Among 8 crystals of three elements, we search for one with a density of 5.28 g/cm³ within 0.10 g/cm³, calculating each candidate separately with rev-vdW-DF2 in Quantum ESPRESSO 7.5. The candidates, with their known mean atomic mass, are:

| candidate | structure | mean atomic mass (u) |
|---|---|---|
| MoSnTe4 | P2/m | 120.84 |
| Pd2Se3S | P2_1 | 80.30 |
| Si3SnO6 | R3 | 29.90 |
| SrAl2Si2 | P-3m1 | 39.55 |
| PdGeS3 | C2/m | 55.05 |
| SrPbF4 | P4/nmm | 61.80 |
| Mo4TeSe7 | Cm | 88.68 |
| Li2MgPb | Heusler | 61.35 |

Since earlier results for crystals of three elements show that a higher mean atomic mass mostly comes with a higher density, the mean atomic mass serves as a guide. To start, we take Mo4TeSe7, which gives 6.94 g/cm³. To bring the value down, PdGeS3 is calculated (mean atomic mass 55.05 u, lower): 4.25 g/cm³. A straight line through the last two results puts the target at a mean atomic mass of about 67.93 u. Of the remaining candidates, SrPbF4 (61.80 u) comes nearest and gives 6.23 g/cm³. Drawing a straight line through the last two points suggests a mean atomic mass of roughly 58.56 u. We take Li2MgPb, with 61.35 u, and obtain 5.21 g/cm³. With this crystal the search ends after four runs.